I looked for the biaxial strain in the (001) plane at which Zn2Hg2Te3Se (Pm) has an in-plane stress of −0.8 GPa, allowing 0.2 GPa either way, and used PET-OMAD-S in UPET for every run. The available settings are -2, -1, +1 and +2 %. No runs are possible between or beyond these values.

The first run, at +2 %, gave 1.6 GPa.

At this point the result was too high. It is known that more stretching needs more tensile stress, and that told me which side to search on. The next setting was −1 %, with a result of −0.8 GPa.

Since this lies within the tolerance, no further runs were needed. The search took two runs in total.